## Screening crystals that contain platinum by maximum zone-centre phonon frequency without LO shift

Which of 12 crystals that contain platinum has a maximum zone-centre phonon frequency without LO shift of 573.7 cm⁻¹, within 8.0 cm⁻¹? We calculate the maximum zone-centre phonon frequency without LO shift with PET-OMat-S in UPET 0.3.1, one candidate at a time.

For each candidate we already have the mean nearest-neighbour distance from previous calculations:

```
candidate   structure  mean nearest-neighbour distance (Å)
AlCuPt           P3m1                                 2.56
Al3PtRhRu        P4mm                                 2.59
AlNi2PtIr4       R-3m                                 2.53
Cu8Pt          I4/mmm                                 2.54
PdPtIr2Si4         Pm                                 2.42
NiPt2        fluorite                                 2.49
AlCo4Ni2Pt       R-3m                                 2.42
Ba6Pt5O15         R32                                 2.20
Pt6Si2Pb          P-6                                 2.53
AlNiCuPt        F-43m                                 2.57
MnCoPdPt5        Pmm2                                 2.71
Mn2PtIr          C2/m                                 2.58
```

Among crystals that contain platinum, earlier results suggest that the maximum zone-centre phonon frequency without LO shift is mostly lower when the mean nearest-neighbour distance is larger. The search makes use of this trend. For AlCo4Ni2Pt, the first candidate, the calculated maximum zone-centre phonon frequency without LO shift is 388.7 cm⁻¹. Since the result is below the target, we look for a smaller mean nearest-neighbour distance. Ba6Pt5O15, at 2.20 Å, gives 579.1 cm⁻¹. This result meets the tolerance, so this crystal is the one we wanted.